For SrCaCu2O4 (P4/mmm), a density of 5.59 g/cm³ is wanted, within 0.01 g/cm³. The biaxial strain in the (110) plane that gives it is found from AM05 calculations in SIESTA. Available settings: -3, -2, -1 and 0 %. No other settings can be run.

First, -2 % is tried. It gives 5.50 g/cm³. The present value is too low. The side to search is set by a known relation: stretching a crystal usually lowers its density. Accordingly -3 % is used. It yields 5.59 g/cm³. This lies within the tolerance of the target. The search is finished after two runs.